# Protocol: finding a chosen volume per atom within a set of crystals that contain nickel

The volume per atom is to be calculated with PBE in VASP 6.6.1, one crystal at a time, until one of 12 crystals that contain nickel is found with a value of 15.8 Å³, within 0.4 Å³. As a guide, the mean atomic mass of each candidate, already known, is listed in the following table.

\begin{tabular}{lrr}
\hline
candidate & structure & mean atomic mass (u) \\
\hline
Ta2Ni & antifluorite & 140.20 \\
Lu12Ni2Sn3 & I4/mmm & 151.36 \\
CoNiRu2 & P-6m2 & 79.94 \\
LaCo3NiB & P6/mmm & 64.20 \\
NiCuSnBi & Pmm2 & 112.48 \\
DyFe8NiSi2 & I4\_1/amd & 60.34 \\
Ni2PdSn & F-43m & 85.63 \\
HfNiSiGe & Pm & 84.47 \\
Ni3HgO4 & Pm-3n & 55.08 \\
In3Ni & P4/mmm & 100.79 \\
AlNiWMo & F-43m & 91.37 \\
Nd6NiGe2S14 & P3 & 66.01 \\
\hline
\end{tabular}

Among crystals that contain nickel, a higher mean atomic mass has mostly gone together with a larger volume per atom in earlier results. The search uses this as a guide.

The first run is for LaCo3NiB and gives 12.9 Å³.

The value is too low, so the search turns to a higher mean atomic mass: HfNiSiGe, at 84.47 u, gives 15.8 Å³.

This value satisfies the tolerance, and the search among the crystals stops with this one.